### Selecting from crystals of space group Pm a crystal of given minimum direct gap

We seek, among 12 crystals of space group Pm, a crystal with a minimum direct gap of 1.58 eV to within 0.07 eV. Each candidate is calculated in turn with HSE06@PBE, using GPAW. Before these calculations were made, the structures had been relaxed with a different method, r2SCAN.

Each candidate's mean atomic mass is known beforehand, as the following table shows.

| candidate | mean atomic mass (u) |
|---|---|
| Ga2In2AsP3 | 67.12 |
| SiGe3Sn2N8 | 42.53 |
| K2GeSnCl6 | 48.22 |
| B2SbAs | 54.58 |
| Si2GeSn3N8 | 42.64 |
| AlGa2In3P6 | 58.06 |
| Y2GaInN4 | 52.30 |
| Zn5HgTe6 | 107.76 |
| Si5Ge6Sn | 57.91 |
| Mg7HgTe8 | 86.97 |
| AlGa7As8 | 69.65 |
| MgCd3S4 | 61.22 |

Earlier results for crystals of space group Pm show that those with a higher mean atomic mass mostly have a smaller minimum direct gap. This guides the choice among the candidates.

For the first candidate, K2GeSnCl6, the minimum direct gap is found to be 3.95 eV. Since the result exceeds the target, we turn to a higher mean atomic mass and take Zn5HgTe6, with 107.76 u, which gives 1.56 eV. Zn5HgTe6 meets the target with 1.56 eV, after two runs in all.